The question is this. At which biaxial strain in the (001) plane does the band gap of W3MoSe8 (Imm2) reach 0.79 eV, within 0.01 eV? We answer it with calculations using LDA in SIESTA. These results rest on structures relaxed with PBE+D3(BJ), which is another method than the one used here. The choice is restricted. Runs are possible at -1, -0.5, 0, +0.5 and +1 %, and not at values in between.

At 0 %, the starting point, the value comes out as 0.82 eV. That is too high. One run does not show which way to go, so a second run follows at +1 %. It gives 0.86 eV.

We moved in the wrong direction. So the next run goes to the other side, to −0.5 %, which gives 0.79 eV. That is close enough to 0.79 eV, and we can stop here.